**Finding the strain along [001] under uniaxial stress for a target volume per atom in In2TeS (Pmn2_1)**

The task is to find the strain along [001] under uniaxial stress that gives In2TeS (Pmn2_1) a volume per atom of 30.21 Å³. The result may differ from the target by 0.02 Å³. Each run uses r2SCAN in the unnamed plane-wave code. Runs can be carried out at -1, 0, +1 and +2 % and at no other settings.

The first setting tried is 0 %. The calculation gives 30.05 Å³.

This value is too low. One run does not show which way to go. A second run is therefore made at +1 %. It gives 29.95 Å³.

Drawing a straight line through the last two results gives about −1.6 % for the target. The nearest setting available is −1 %. It yields 30.21 Å³.

That meets the target of 30.21 Å³. No further runs are needed.

All runs from this section appear in the table below. They are given in the order in which they were made.

```
strain (%)  volume per atom (Å³)
0                          30.05
1                          29.95
−1                         30.21
```